## Searching crystals that contain zinc for a chosen band gap

Among 10 crystals that contain zinc, we look for a band gap of 1.8 eV with a tolerance of 0.1 eV. The band gap of each candidate is calculated with LDA in SIESTA 5.4.2, one at a time.

The table below lists the mean nearest-neighbour distance for each candidate. These values come from earlier calculations.

```
candidate,mean nearest-neighbour distance (Å)
Zn5Se2S3 (R3m),2.3397
MgZnMo2O8 (P2),1.8547
NbZn3 (Cu3Au type),2.6989
Zn2PbSe3 (Immm),2.6447
ZnSn3O4 (R3m),2.1208
HgZnTe2 (P-4m2),2.6775
ZnAu2Sn2Pb (R3m),2.7458
Zn2Cd2TeSe3 (R3m),2.5109
Zn2CoO3 (Imm2),1.9256
BaZnF4 (R-3m),2.1903
```

To decide which candidate to try, we use what is known about crystals that contain zinc. Earlier results show that those with a larger mean nearest-neighbour distance mostly have a smaller band gap. Candidate 1 is HgZnTe2, with a calculated band gap of 0.2 eV. Too low. Following the rule of thumb, we pick Zn5Se2S3, with a smaller mean nearest-neighbour distance of 2.3397 Å. The result is 1.6 eV. Linear estimate from the last two results: mean nearest-neighbour distance about 2.2914 Å. The nearest remaining candidate, BaZnF4 at 2.1903 Å, gives 3.9 eV. The search ends here without a match. From the results so far and the rule that guided the search, the wanted crystal should have a mean nearest-neighbour distance between 2.1903 Å and 2.3397 Å. None of the untried candidates falls in that range. The closest result was that of Zn5Se2S3, at 1.6 eV.